We determine at what pressure the lattice parameter a of KNa2Sb (Heusler) comes to 7.59 Å within a tolerance of 0.03 Å. The calculations are carried out with PBEsol in VASP. Only the settings 0, 1.5, 3 and 6 GPa are admissible in the runs, which means that the search proceeds over these values alone.

The search opens with a run at 6 GPa, which gives 7.21 Å. As the current result is too low and pressure usually shortens the lattice parameters, the search continues on the side this indicates, with 3 GPa. That run gives 7.40 Å. Fitting a straight line to the last two results suggests a setting of about 0.0 GPa. The run at 0 GPa, which is closest to this estimate, gives 7.69 Å. A linear estimate based on the two latest runs puts the target near 1.0 GPa. Running at 1.5 GPa, the nearest available setting, we obtain 7.52 Å. The target of 7.59 Å is bracketed by the results for 0 GPa and 1.5 GPa, two neighbouring settings, but both remain outside the tolerance. Of the two, 1.5 GPa comes closest with 7.52 Å. Linear interpolation suggests that the target would be met at about 0.9 GPa.

Below, the runs are listed one by one in the order in which they were made.

| pressure (GPa) | a (Å) |
|---|---|
| 6 | 7.21 |
| 3 | 7.40 |
| 0 | 7.69 |
| 1.5 | 7.52 |